# Search of crystals that contain lanthanum for a set value of band gap

Which of 11 crystals that contain lanthanum has a band gap of 2.530 eV, within 0.100 eV? To answer this, the band gap is calculated for one candidate at a time with PBE in GPAW. The following table lists the mean nearest-neighbour distance of the candidates, drawn from calculations carried out earlier.

| candidate | mean nearest-neighbour distance (Å) |
|---|---|
| LaCo2SiGe (I4mm) | 2.48 |
| Li3LaSbP (P3m1) | 2.72 |
| La2YAlO6 (P4/mmm) | 2.13 |
| LaTl3 (Cu3Au type) | 3.46 |
| LaAl2BiO6 (R32) | 2.03 |
| NaSrLaWO6 (F-43m) | 2.20 |
| LaCeTa2Se2 (P4mm) | 2.88 |
| LaYCu2O4 (C2/m) | 1.96 |
| LaYRh6Sn4 (P6/mmm) | 2.77 |
| LiLaPbP2 (Pmmm) | 2.71 |
| LaScO3 (P-3m1) | 2.23 |

Among crystals that contain lanthanum, a larger mean nearest-neighbour distance has mostly gone with a smaller band gap in earlier results, and the choice of candidates is guided by this.

First, LaTl3 is calculated, giving a band gap of 0.000 eV. Too low, so the search moves to a smaller mean nearest-neighbour distance. LaCo2SiGe, at 2.48 Å, yields 0.000 eV. The result is below the target, which points to a crystal with a smaller mean nearest-neighbour distance. LaYCu2O4, whose mean nearest-neighbour distance is 1.96 Å, gives 2.561 eV. This crystal matches the target within the tolerance and is the one sought.